Which of these 10 crystals of three elements has a Young's modulus of 172.15 GPa, within 10.00 GPa? I calculated the Young's modulus with PET-OMAD-S in UPET 0.3.1, one candidate at a time.

From earlier calculations I have the mean nearest-neighbour distance for every candidate:

```
candidate     structure  mean nearest-neighbour distance (Å)
TaNb2N3             R32                               2.2118
Al3GaSb4             Pm                               2.6542
Mg4TlAg3          Im-3m                               2.9059
GaInTe2          P4/mmm                               2.9916
AlGa3P4             R3m                               2.3567
NbRuSb     half-Heusler                               2.6510
V3WSi2             Fmm2                               2.4546
Mo2BAs            P-6m2                               2.3392
Ta4Si3Ge           Cmmm                               2.5822
AlGa5N6              Cm                               1.9286
```

The choice follows a trend seen earlier among crystals of three elements, where a larger mean nearest-neighbour distance mostly goes with a lower Young's modulus.

The first candidate is V3WSi2, and its Young's modulus comes out as 292.93 GPa. To bring the value down I chose Al3GaSb4, with a larger mean nearest-neighbour distance (2.6542 Å). It gives 67.51 GPa. Linear estimate: mean nearest-neighbour distance of about 2.5615 Å. Nearest candidate left: Ta4Si3Ge (2.5822 Å), result 169.84 GPa. That matches the target of 172.15 GPa within the tolerance, so this crystal is the one, found after three runs.